We look for the biaxial strain in the (001) plane that brings the maximum zone-centre phonon frequency without LO shift of Ti2CdPb (Pmmm) to 219.1 cm⁻¹ (tolerance 1.0 cm⁻¹), calculating with WC in SIESTA 5.4.2. Runs are only possible at the settings -1.5, -0.75, 0, +0.75 and +1.5 %.

The first run, at 0 %, gives 230.1 cm⁻¹. Too high, but one run alone gives no direction. A second run at -1.5 % gives 239.9 cm⁻¹. A linear estimate from the last two points puts the target near +1.68 %. We run at +1.5 %, the closest setting, and get 219.0 cm⁻¹. The result lies within the tolerance, and the search ends after three runs.